The task: find, among 11 crystals of space group F-43m, a crystal whose minimum direct gap equals 5.3 eV to within 0.1 eV. r2SCAN calculations in the unnamed plane-wave code handle one candidate at a time.

The table below lists the mean nearest-neighbour distance for each candidate, taken from earlier calculations.

```
candidate	mean nearest-neighbour distance (Å)
BaLaAgTeO6	2.161
BaLiBiTeO6	2.113
CaLaAgTeO6	2.139
LaHfAlPbO6	2.093
BaLiLaTeO6	2.117
ZnSO4	1.539
CsInMoS4	2.658
BaLiScTeO6	2.089
LaTiAlPbO6	2.076
LaZrAlPbO6	2.095
PtTeS	2.503
```

We let earlier results guide the choice: for crystals of space group F-43m, the minimum direct gap is mostly smaller where the mean nearest-neighbour distance is larger. BaLiScTeO6 comes first. Its minimum direct gap is 1.8 eV. We need a smaller mean nearest-neighbour distance and take ZnSO4, with 1.539 Å. It returns 5.3 eV. This meets the target 5.3 eV, so this crystal is the one we look for. The search ends after two runs.